For GeBi2Te4 (R-3m), the strain along [1-100] under uniaxial stress giving a volume per atom of 33.475 Å³, within 0.020 Å³, was sought. The runs used rVV10 in the unnamed plane-wave code. Runs were available for -3.6, -2.4, -1.2 and 0 %, and only for these.

The search began at -1.2 %, which gave 33.770 Å³.

It is known that stretching a crystal usually gives it more volume. With the value too high, -2.4 % was chosen next and gave 33.621 Å³.

A linear estimate from the last two runs put the target at about -3.6 %. The run was made at -3.6 %, the closest setting available, and gave 33.473 Å³.

The result lay within the tolerance of the target, so no further runs were made.